Calculations with PBE in VASP 6.6.1 were used to determine at which share of Sb replaced by As the lattice parameter a of GaSb (zinc blende) comes to 5.993 Å, within 0.020 Å. Runs are available at 0, 25, 50, 75 and 100 % and at no other settings, which means the setting in question can only be one of these.

Starting at 75 %, the calculation gives 5.869 Å. This is too low, and since one run alone does not show which way to go, a second run is made at 50 %, giving 5.986 Å. Since the value is within the tolerance, the search ends at this run, having used two runs in total.